This memo describes a search for the strain along a shortest lattice vector under uniaxial stress at which ZrHf2Se3S3 (single layer) has a minimum direct gap of 0.82 eV, with a tolerance of 0.02 eV. The calculations use PBEsol in VASP 6.6.1. Calculations are available only at the following settings: 0, +0.5, +1 and +2 %.

A first calculation at 0 % yields 0.69 eV. The opening run was placed at the end of the range and returned a value below the target. This leaves candidate settings on one side only. The run at +1 % follows and yields 0.79 eV.

The previous step moved toward the target without reaching it. A run further on, at +2 %, yields 0.87 eV. No setting is found. The target of 0.82 eV falls between the results of +1 % and +2 %, which are adjacent settings, and neither is within the tolerance. The result for +1 %, 0.79 eV, is the closer of the two. Linear interpolation gives about +1.37 % as the setting that would meet the target.

The following table records all runs described above, in chronological order.

```
strain (%)  minimum direct gap (eV)
0                              0.69
1                              0.79
2                              0.87
```